Question: for which thickness of a film with (001) faces is the mean nearest-neighbour distance of PaC2 (I4/mmm) equal to 1.6743 Å, within 0.0010 Å? I settle it with calculations at the PBEsol level in the unnamed code. Runs are only possible at 6.1, 9.1, 12.2 and 15.2 Å.

A first run at 6.1 Å yields 1.6571 Å. Starting from the extreme setting gave a value that is too low, so I move inward to 9.1 Å. The result is 1.6743 Å. That is close enough to the target of 1.6743 Å, and I stop.